# Picking one of the crystals that contain iridium by its density of states near the Fermi level

Among 13 crystals that contain iridium, I looked for one with a density of states near the Fermi level of 0.483 states/eV per atom to within 0.030 states/eV per atom. The calculations were done with PBE in CP2K, one candidate at a time.

From earlier calculations, the mean nearest-neighbour distance of each candidate is already known. Here they are:

```
candidate            mean nearest-neighbour distance (Å)
IrOsGe (P4/nmm)                                   2.5457
TiIrO3 (R3c)                                      2.0015
NiPdIr2Si4 (Pm)                                   2.3932
CoIrSiGe (Pmm2)                                   2.4078
AgIr (Cmmm)                                       2.7328
Ti3Ir3Si2Ge (P-62m)                               2.5060
TiIrGe2 (Pmn2_1)                                  2.5392
AlCuIrRu (P4mm)                                   2.5637
MnIr (P4/mmm)                                     2.6233
Ba2SrIrO6 (Fm-3m)                                 2.2126
Cu2Ir (I4/mmm)                                    2.6051
Ir2Si (P6_3/mmc)                                  2.5254
AgIrWMo (Pmm2)                                    2.7704
```

What helps here is that, for crystals that contain iridium, earlier results show a larger mean nearest-neighbour distance mostly going with a higher density of states near the Fermi level. I picked candidates on that basis.

1. Starting with MnIr, the result was 1.020 states/eV per atom.
2. Too high, so the search moved to a smaller mean nearest-neighbour distance. The next candidate, Ba2SrIrO6 with 2.2126 Å, gave 0.187 states/eV per atom.
3. The linear estimate from the last two results is a mean nearest-neighbour distance of about 2.3585 Å. The remaining candidate nearest to that is NiPdIr2Si4, at 2.3932 Å, and it gave 0.258 states/eV per atom.
4. The result lies below the target. The next candidate was IrOsGe, with a larger mean nearest-neighbour distance of 2.5457 Å, and it gave 1.037 states/eV per atom.
5. A straight line through the last two results puts the target at a mean nearest-neighbour distance of about 2.4372 Å. Of the candidates left, CoIrSiGe comes nearest, at 2.4078 Å, and it gave 0.471 states/eV per atom.

That matches the target of 0.483 states/eV per atom within the tolerance, so this is the crystal I was looking for. It took five runs to find it.